For SnO2 (Fd-3m) we seek the strain along [110] under uniaxial stress that brings its volume per atom to 15.06 Å³, allowing a tolerance of 0.02 Å³. The calculations are run with rigid-ion Morse in LAMMPS 22 Jul 2025. It should be borne in mind that the computations are limited to -3.6, -2.4, -1.2 and 0 %.

The opening run is made at 0 %, and it returns 15.15 Å³.

Our value is too high at this stage. Since stretching a crystal usually gives it more volume, the next setting to try is −1.2 %, and it gives 15.05 Å³.

This lies within the tolerance, so we are finished after two runs.

If we interpolate between the calculated points, exactly 15.06 Å³ corresponds to about −1.08 %.